Our aim is to find the biaxial strain in the (001) plane at which Ga5SbAs2P2 (Cm) has a volume per atom of 21.333 Å³, within 0.060 Å³. To this end we carry out a series of PBEsol calculations in VASP. We should keep in mind that runs are possible only at -4.5, -3, -1.5 and 0 %.

At −3 %, the first calculation gives a value of 21.758 Å³. To correct a value that is too high, we use the fact that stretching a crystal usually gives it more volume. It points to −4.5 % as the next setting, for which we find 21.335 Å³. This meets the target of 21.333 Å³ within the tolerance, which brings the search to an end.